This example asks at which thickness of a film with (100) faces the ionisation energy of HfO2 (P4_2/nmc) equals 4.676 eV, to within 0.040 eV. We answer it by calculations in VASP 6.6.1 with PBEsol. Calculations are available only at the following settings: 5.3, 8.9, 12.4 and 16 Å.

At 8.9 Å, the first calculation gives 5.109 eV.

Too high, then. One result alone does not show the direction, so the next run is at 12.4 Å. The result is 5.442 eV.

Since the last step went the wrong way, we switch to the other side. At 5.3 Å the result is 4.653 eV.

That is close enough to 4.676 eV, and the search stops after three runs.